This part records a search among 13 crystals that contain gallium for a transverse speed of sound of 2.64 km/s, within 0.10 km/s. Each candidate was calculated on its own with PBEsol in VASP 6.6.1.

From earlier calculations I already have the mean nearest-neighbour distance of every candidate. They are listed here:

```
candidate           mean nearest-neighbour distance (Å)
Al2GaBN4 (Pmm2)                                  1.8044
Hf2GaC (R-3m)                                    2.4131
Al3Ga3Sb2As3P (Cm)                               2.4487
GaIn5P6 (P3m1)                                   2.4945
Al2GaBN4 (I-42m)                                 1.7218
Al4GaInP6 (C222)                                 2.3785
Ga3InSb3As (P3m1)                                2.6065
Y3GaN4 (P-43m)                                   2.1112
GaP (wurtzite)                                   2.3506
ScAlGaBiO6 (R3)                                  1.9799
AlGaSbAs (P3m1)                                  2.5233
AlGa2P2N (Imm2)                                  2.1592
Ga3Sb2As (Imm2)                                  2.5212
```

The choice of candidates follows earlier results for crystals that contain gallium: there, those whose mean nearest-neighbour distance is larger mostly have a transverse speed of sound that is lower.

I started with Al2GaBN4 (Pmm2), whose transverse speed of sound came out as 5.70 km/s. The result was above the target, so the next run was AlGaSbAs, with its larger mean nearest-neighbour distance of 2.5233 Å. It gave 2.58 km/s. This crystal is the one I was looking for, so the search ends here.